Finding a crystal with a wanted work function among films that contain tin

The aim is to find, among 11 films that contain tin, one with a work function of 4.50 eV (tolerance 0.07 eV). Each candidate is calculated in turn with r2SCAN+rVV10 in the unnamed code. Earlier calculations give the mean nearest-neighbour distance of each candidate:

```
candidate          crystal structure                     film  mean nearest-neighbour distance (Å)
Cu3Sn2Bi(10-10)                    –  11 Å, Bi at the surface                               2.5597
NiSn(100)                       Pnma                    8.8 Å                               2.5129
NiIrSn4(101)                  P4/mmm                    3.6 Å                               2.6614
AlCu3Sn2(10-10)                    –  11 Å, Al at the surface                               2.5159
Ba4CdHgSn2(10-10)               R-3m                    8.7 Å                               3.4719
CuSn(10-10)                        –  11 Å, Sn at the surface                               2.5556
TiCu3Sn2(10-10)                    –  11 Å, Ti at the surface                               2.5065
La2Ni2Sn(100)                 P4/mbm                    7.5 Å                               2.5826
CoSn2(101)                    I4/mcm                    4.1 Å                               2.5931
SnPb2Te2Se(10-10)              P-3m1                    3.9 Å                               2.9161
SnPb2Se3(11-20)                P-3m1                    6.4 Å                               2.8879
```

Among films that contain tin, a larger mean nearest-neighbour distance has mostly gone with a smaller work function in earlier results. The choice follows this. First up is SnPb2Te2Se(10-10): 4.09 eV. Since the value is too low, we pick NiIrSn4(101) with its smaller mean nearest-neighbour distance (2.6614 Å) and obtain 4.22 eV. Too low. Next is CuSn(10-10), with the smaller mean nearest-neighbour distance of 2.5556 Å, giving 4.52 eV. That is within tolerance. This crystal is the one looked for, and the search ends.